**Selecting among crystals that contain indium by bulk modulus**

Among 11 crystals that contain indium, the one with a bulk modulus of 143 GPa, within 4 GPa, was sought by calculating one candidate after another with MACE-MPA-0 in MACE. For each candidate, the formation energy is already known from previous calculations and is shown below.

| candidate | structure | formation energy (eV/atom) |
|---|---|---|
| GaIn4Sb4N | Cm | -0.005 |
| Ga2In2Sb3As | Amm2 | -0.153 |
| GaIn5As5P | P3m1 | -0.237 |
| Al5In | P2/m | 0.104 |
| AlInO3 | cubic perovskite | -2.019 |
| GaIn4P5 | R3m | -0.249 |
| In2Au2Sn | P-3m1 | -0.169 |
| InAuS2 | R-3m | -0.378 |
| Sc3InO6 | Cm | -3.136 |
| GaInCuO4 | Imma | -1.427 |
| In2SbP | P3m1 | -0.134 |

The choice of candidates was guided by a trend seen earlier for crystals that contain indium: where the formation energy is higher, the bulk modulus is mostly lower.

The first calculation, for InAuS2, gives a bulk modulus of 63 GPa.

As the result falls short of the target, Sc3InO6, with a lower formation energy of -3.136 eV/atom, is calculated next and gives 143 GPa.

That matches 143 GPa within the tolerance, so this crystal is the one being looked for.